On the pressure required for a given lattice parameter a of TaSi (P6_3/mmc)

This problem asks for the pressure that brings the lattice parameter a of TaSi (P6_3/mmc) to 4.301 Å, within 0.003 Å. Each run is an LDA calculation in VASP 6.6.1. Runs are possible at 0, 1.5, 3 and 4.5 GPa, and at no intermediate or other setting.

A first run is made at 0 GPa. It gives 4.338 Å.
It is known that pressure usually shortens the lattice parameters. As the value so far is too high, the next setting lies on the side this indicates, and the run at 3 GPa gives 4.303 Å.
This result is acceptable within the tolerance, which ends the search.